## Screening crystals that contain arsenic for a target density

The task is to identify, among 11 crystals that contain arsenic, a crystal whose density equals 5.45 g/cm³ within 0.10 g/cm³. Calculations are performed with PW91 in Quantum ESPRESSO for one candidate at a time.

The following table lists the mean atomic mass of each candidate, which is already known.

| candidate | mean atomic mass (u) |
|---|---|
| BAs (NiAs type) | 43 |
| BAs (wurtzite) | 43 |
| K4Na4AsPCl2 (Pm) | 35 |
| BaAs2 (P6/mmm) | 96 |
| AlInAs2 (P-4m2) | 73 |
| Al3AsP2 (P3m1) | 36 |
| MgSnAs2 (I-42d) | 73 |
| Mg2CdAs2 (P-4m2) | 62 |
| TaAs (P-62m) | 128 |
| Sb2AsN (P-4m2) | 83 |
| MgSiAs2 (I-42d) | 51 |

In earlier results for crystals that contain arsenic, those with a higher mean atomic mass have mostly shown a higher density too, and the selection of candidates relies on this.

The search starts with TaAs, whose density is calculated to be 10.49 g/cm³.

This is too high, so the next candidate should have a lower mean atomic mass. We choose Mg2CdAs2, whose mean atomic mass is 62 u, and obtain 4.66 g/cm³.

The result is below the target, so we continue with AlInAs2, a candidate with a higher mean atomic mass (73 u), and obtain 4.62 g/cm³.

Contrary to the guiding rule, AlInAs2 moved the result away from the target, indicating that more than the mean atomic mass is involved. We continue with the remaining candidates. Because the last result is too low, we move to Sb2AsN, whose mean atomic mass of 83 u is higher. The calculation yields 5.50 g/cm³.

That agrees with the target of 5.45 g/cm³ closely enough, so this is the crystal in question, and the search stops.